In this protocol the biaxial strain in the (001) plane is varied until the volume per atom of Sr2NbRuO6 (C2/m), calculated with PBEsol in VASP 6.6.1, matches 12.55 Å³ within 0.02 Å³. Within the present set of calculations, the setting can take only the values -1.6, -0.8, 0, +0.8 and +1.6 %, and values in between are not accessible.

The first run, at 0 %, gives 12.36 Å³. As the current result is too low and stretching a crystal usually gives it more volume, the search continues on the side this indicates, with +1.6 %. That run gives 12.55 Å³. That is close enough to the target, so the search stops at this point, having taken two runs.